The question is which of 12 crystals that contain aluminium has a band gap of 0.436 eV, within 0.100 eV. I calculated the band gap one candidate at a time with PBEsol+D3(BJ) in VASP. Before these calculations, the geometries had already been relaxed with PBE+D3(BJ).

For each candidate I already had the mean atomic mass, shown in this table.

```json
[
  {"candidate": "Al4Se3S3", "structure": "P2/m", "mean atomic mass (u)": 44.1},
  {"candidate": "Al2TeSe", "structure": "R3m", "mean atomic mass (u)": 65.1},
  {"candidate": "AlB3P2N2", "structure": "Pmm2", "mean atomic mass (u)": 18.7},
  {"candidate": "AlB5N6", "structure": "P-62m", "mean atomic mass (u)": 13.8},
  {"candidate": "AlB3Sb2P2", "structure": "Pmm2", "mean atomic mass (u)": 45.6},
  {"candidate": "AlB3N4", "structure": "Imm2", "mean atomic mass (u)": 14.4},
  {"candidate": "AlB5Sb6", "structure": "P-62m", "mean atomic mass (u)": 67.6},
  {"candidate": "AlAuSe2", "structure": "Pmn2_1", "mean atomic mass (u)": 95.5},
  {"candidate": "AlOF", "structure": "Pmmn", "mean atomic mass (u)": 20.7},
  {"candidate": "AlGaIn2N4", "structure": "Pmm2", "mean atomic mass (u)": 47.8},
  {"candidate": "AlB3As4", "structure": "Imm2", "mean atomic mass (u)": 44.9},
  {"candidate": "AlB3P4", "structure": "Imm2", "mean atomic mass (u)": 22.9}
]
```

I chose the next candidate using a trend from earlier results: for crystals that contain aluminium, a higher mean atomic mass mostly means a smaller band gap. I began with AlB3N4. Its band gap comes out at 2.205 eV. Since the value is too high, the next choice is Al4Se3S3, whose mean atomic mass is higher at 44.1 u. The result is 0.516 eV. This crystal is the one I was searching for.